Exercise: finding a wanted electron affinity among films with (010) faces

The task is to find, among 9 films with (010) faces, a crystal with an electron affinity of 3.13 eV, within 0.10 eV. The electron affinity is computed for one candidate after another, using HSE06@PBE in GPAW. The geometries used here come from an earlier relaxation with r2SCAN. Earlier calculations provide one number per candidate, the band gap. The table shows them.

| candidate | crystal structure | film | band gap (eV) |
|---|---|---|---|
| Ag4TeSe(010) | Pc | 8.7 Å | 1.121 |
| GaAlN2(010) | Cm | 4.7 Å | 2.846 |
| ZrGeO4(010) | Cmmm | 10.0 Å | 2.533 |
| KCSN(010) | Pbcm | 9.9 Å | 5.306 |
| GeSnN2(010) | Ima2 | 3.8 Å | 1.813 |
| SiGe(010) | Ama2 | 11.1 Å, H-capped | 1.744 |
| Au2O3(010) | Fdd2 | 6.4 Å | 1.035 |
| HfO2(010) | Pca2_1 | 5.0 Å | 5.293 |
| Cd3SeS2(010) | Imm2 | 12.6 Å | 2.068 |

Among films with (010) faces, a larger band gap mostly goes with a smaller electron affinity. This is known from earlier results. It helps us choose the next candidate. Step 1: calculate KCSN(010). The result is 1.35 eV. Too low. Next comes ZrGeO4(010), with a smaller band gap of 2.533 eV. It yields 5.58 eV. We are above the target. We therefore move to a larger band gap. The candidate HfO2(010) has 5.293 eV and gives 3.07 eV. The value matches the target within the tolerance. This crystal is the one sought, found after three runs.